Screening of crystals of space group Cmmm for a chosen value of the longitudinal speed of sound

Using SevenNet at the SevenNet-0 level, I search 12 crystals of space group Cmmm for a longitudinal speed of sound of 4.003 km/s, with a tolerance of 0.100 km/s, calculating one candidate at a time. I start from the volume per atom values of the candidates, known from earlier calculations and collected in the following table.

| candidate | volume per atom (Å³) |
|---|---|
| TiGe2SnO8 | 10.7 |
| La3TiAl2O9 | 11.5 |
| ZrTaMo | 18.7 |
| HfGe2SnO8 | 11.2 |
| CoCu3 | 11.6 |
| YAlIn2N4 | 12.3 |
| Fe3Ni2Pt | 12.0 |
| Ba2Br2O | 31.8 |
| NbSb2O7F | 12.6 |
| CoNiRu2Si4 | 12.0 |
| ZrGe2SnO8 | 11.3 |
| Fe2NiPt | 12.6 |

In earlier results for crystals of space group Cmmm, candidates with a larger volume per atom mostly showed a lower longitudinal speed of sound. I choose the next candidate accordingly. I start with TiGe2SnO8, whose longitudinal speed of sound comes out as 7.568 km/s. The value lies above the target, so I select ZrTaMo, with a larger volume per atom of 18.7 Å³. I find 3.999 km/s. This crystal is the one sought, as its value is close enough to 4.003 km/s to meet the tolerance.